# Finding the biaxial strain in the (001) plane at which Ga5InN6 (Cm) reaches a given mean nearest-neighbour distance

Problem: find the biaxial strain in the (001) plane for which the mean nearest-neighbour distance of Ga5InN6 (Cm) equals 1.9842 Å within a tolerance of 0.0010 Å. Calculations use PET-OMAD-S in UPET. Consider only 0, +1.5, +3 and +4.5 %, since runs at any other setting are not possible here.

The run at 0 % returns 1.9591 Å. With the value too low, the next setting is chosen on the side indicated by the fact that stretching a crystal usually moves its atoms apart. This is +1.5 %, and the result is 1.9690 Å.

A straight line through the last two runs reaches the target at about +3.8 %. The nearest available setting is +4.5 %, which gives 1.9842 Å. Since this agrees with the target 1.9842 Å within the tolerance, the search stops here.